The target is a volume per atom of 9.88 Å³ for CoCO3 (R-3c), with an accepted deviation of 0.01 Å³. The required strain along [0001] under uniaxial stress is found from a series of CHGNet 0.3.0 calculations in the chgnet package. Calculations can be performed only at -1.5, 0, +1.5 and +3 %.

A first calculation at 0 % yields 9.71 Å³. Because stretching a crystal usually gives it more volume and the current value is too low, +1.5 % is chosen for the next run. It yields 9.79 Å³.

A straight line through the last two runs reaches the target at about +3.2 %. The nearest available setting, +3 %, is used next and gives 9.88 Å³. The target is thereby met within the tolerance, so no further runs are made.